# Finding the biaxial strain in the (0001) plane at which WS2 (P6_3/mmc) reaches a target minimum direct gap

The goal is a minimum direct gap of 1.47 eV for WS2 (P6_3/mmc), within 0.02 eV, by adjusting the biaxial strain in the (0001) plane. The runs below were done with MS2 in GPAW. For the structures themselves, a relaxation with PBE+D3(BJ) was done first, and these calculations start from it. Only the following settings can be run: 0, +1.2, +2.4 and +3.6 %.

Starting at 0 %, the calculation gives 1.89 eV.
The first run used a setting at one end of the range, and its value came out too high. That leaves only the settings on one side, so the next run uses +1.2 %. It gives 1.73 eV.
The linear estimate from the last two runs is about +3.2 %. The nearest setting I can use is +3.6 %, and it gives 1.47 eV.
That falls within the tolerance around the target, which ends the search.

To keep track, this table collects each run mentioned above in chronological order.

```
strain (%),minimum direct gap (eV)
0,1.89
1.2,1.73
3.6,1.47
```